At which pressure does the mean nearest-neighbour distance of In4BiSb3 (I4mm) reach 3.0036 Å, within 0.0008 Å? Calculations with r2SCAN-L in VASP answer this. Runs could be performed at 0, 0.5, 1, 1.5 and 2 GPa and at no other settings.

The first run, at 0 GPa, gives 3.0113 Å. Here the value was too high, and pressure usually brings the atoms closer together. The next setting chosen on that basis was 0.5 GPa, giving 3.0087 Å. A straight line through the last two runs reaches the target at about 1.48 GPa. The nearest available setting is 1.5 GPa, which gives 2.9990 Å. By a linear estimate from the last two runs, the target lies at about 1.03 GPa. At 1 GPa, the nearest setting available, the value is 3.0038 Å. Since this is within the tolerance of the target value, the search was complete after four runs.

In the table that follows, the runs discussed above are given in chronological order.

```
pressure (GPa)  mean nearest-neighbour distance (Å)
0                                            3.0113
0.5                                          3.0087
1.5                                          2.9990
1                                            3.0038
```